At what strain along [100] under uniaxial stress does the transverse strain of Sc2V2SiGe (P4mm) reach 0.99 % within 0.10 %? Runs with PET-OMat-S in UPET 0.3.1 settle this. Calculations are available only at -2, -1, +1 and +2 %, so the answer must be chosen from these settings.

The first run, at −1 %, gives 0.53 %.

It is known that a crystal that is stretched in one direction usually shrinks across it. The present value is too low, so the search moves to −2 % and obtains 1.04 %.

The target of 0.99 % is thereby reached within the tolerance, after two runs in total.